For BaAgBi (P6_3/mmc) we ask which pressure gives a lattice parameter c of 8.95 Å within 0.01 Å. The answer comes from a series of optB86b-vdW calculations carried out in VASP. We can only run the calculation at the following settings: 0, 0.5, 1 and 1.5 GPa.

At 0 GPa, the starting point, the result is 9.11 Å. So far the result is too high. We know that pressure usually shortens the lattice parameters, and this tells us which side to move to. The next setting is 0.5 GPa, and it gives 9.03 Å. From the last two runs, a straight line suggests 1.00 GPa. We take the nearest available setting, 1 GPa, and obtain 8.95 Å. Since this lies within the tolerance, we stop here.